**A step-by-step search among films that contain magnesium for a target ionisation energy**

We have 11 films that contain magnesium. We want one with an ionisation energy of 6.21 eV, give or take 0.07 eV. Each candidate is calculated separately with PBEsol in VASP. Here is a table of the band gap for all candidates. The values come from earlier calculations.

| candidate | crystal structure | film | band gap (eV) |
|---|---|---|---|
| Mg3Te2S(11-20) | P-3m1 | 10.0 Å | 0.49 |
| Mg3Se2S(10-10) | P-3m1 | 13.1 Å | 0.70 |
| MgS(10-10) | wurtzite | 10.5 Å | 3.19 |
| Mg3TeSeS(11-20) | P3m1 | 10.6 Å | 2.12 |
| MgSnAs2(110) | I-42d | 6.5 Å | 0.43 |
| MgSiN2(010) | Pna2_1 | 9.7 Å | 2.94 |
| Mg4TeSeS2(11-20) | P3m1 | 4.2 Å | 3.06 |
| LiMgSb(110) | half-Heusler | 6.7 Å | 0.20 |
| Mg3Zn2HgO6(100) | C2 | 9.8 Å | 1.29 |
| MgTe(110) | rock salt | 8.4 Å | 0.87 |
| Mg2ZnHg2Te5(010) | Cm | 9.0 Å | 1.43 |

Earlier results for films that contain magnesium show a trend. Those with a larger band gap mostly have a higher ionisation energy. We use this to guide our choice. First we calculate Mg3Se2S(10-10). The result is 4.37 eV. This falls short of the target. Next we look for a larger band gap. We take MgSiN2(010), whose band gap is 2.94 eV. It yields 5.54 eV. The target is higher than this. We move to a crystal with a larger band gap. That is MgS(10-10), at 3.19 eV. The result is 6.44 eV. A straight line through the last two results puts the target at a band gap of about 3.13 eV. Of the remaining candidates, Mg4TeSeS2(11-20) comes nearest (3.06 eV), and it gives 6.22 eV. This is the crystal we were looking for. The search stops here.